Finding the biaxial strain in the (10-10) plane that gives MgZnSe2 (R3m) a chosen minimum direct gap

In this part I wanted to find out at which biaxial strain in the (10-10) plane the minimum direct gap of MgZnSe2 (R3m) reaches 1.492 eV, within 0.010 eV. To answer this I ran calculations with LDA in SIESTA 5.4.2. All structures were taken from an earlier relaxation with HSE06. The settings available to me were 0, +0.8, +1.6 and +2.4 %, and no others.

For a starting point I chose 0 %. This gave 1.577 eV.

The starting setting was already at the limit of the range, and the value was too high, so only one direction was left to search. The run with +0.8 % gave 1.496 eV. Because this result is within the tolerance of the target, I did not need any further runs.